**Fe3CoPt4 (C2/m): finding the strain along [001] under uniaxial stress that gives the wanted mean nearest-neighbour distance**

I wanted the strain along [001] under uniaxial stress at which Fe3CoPt4 (C2/m) has a mean nearest-neighbour distance of 2.674 Å, to within 0.001 Å. To find it, I ran PBE in VASP. The only settings available for runs are -0.5, 0, +0.5 and +1 %.

Starting at +0.5 %, I get 2.676 Å.

The result so far is too high. Since stretching a crystal usually moves its atoms apart, I moved to 0 %, which gives 2.674 Å. That is close enough to 2.674 Å, so I ended the search here.